### What biaxial strain in the (001) plane gives RbLiTa2O6 (Amm2) the volume per atom we want?

We want the biaxial strain in the (001) plane at which RbLiTa2O6 (Amm2) has a volume per atom of 12.63 Å³, to within 0.02 Å³, and we find it with PET-MAD-S 1.6 calculations in UPET 0.3.1. The choice is limited to the settings that can actually be calculated, namely -3, -2, -1 and 0 %.

A first calculation at 0 % yields 12.77 Å³. With the current value too high, we can use a simple physical fact. Stretching a crystal usually gives it more volume. Following this, the search moves to -2 % and obtains 12.47 Å³. Drawing a straight line through the last two results puts the target near -0.9 %. We take -1 %, the closest setting on offer, and get 12.62 Å³. With this result inside the tolerance, the search is complete after three runs.